We search 9 crystals of space group R-3m for a minimum direct gap of 1.60 eV. The tolerance is 0.08 eV. Candidates are calculated one at a time with PW91 in FLEUR. The crystal structures were relaxed beforehand with PBEsol.

The candidates and their known mean atomic mass:

| candidate | mean atomic mass (u) |
|---|---|
| NaBiS2 | 74.0 |
| CdPbSe2 | 119.4 |
| NaInO2 | 42.5 |
| InAlN2 | 42.5 |
| GaAlN2 | 31.2 |
| AgHF2 | 36.7 |
| ScGaN2 | 35.7 |
| LiBiSe2 | 93.5 |
| GaInN2 | 53.1 |

Earlier results on crystals of space group R-3m help here. Where the mean atomic mass is higher, the minimum direct gap is mostly smaller. The next candidate is chosen on this basis.

1. We calculate ScGaN2 first. Its minimum direct gap is 2.91 eV.
2. Above the target, so we move to a higher mean atomic mass. NaBiS2 (74.0 u) yields 1.63 eV.

The target was 1.60 eV. This crystal meets it, so the search stops here.